The question is at which strain along a shortest lattice vector under uniaxial stress the film height of GeBi2Te4 (single layer) reaches 11.28 Å, within 0.01 Å. I answered it with PBE calculations in VASP. Only -1, 0, +1 and +2 % are available as settings for the runs, so intermediate values can't be checked directly.

First run: 0 %, giving 11.35 Å. That's too high, and from one run there's no telling which way to go, so the second run is at +2 %. It gives 11.28 Å. This one is inside the tolerance, which ends the search.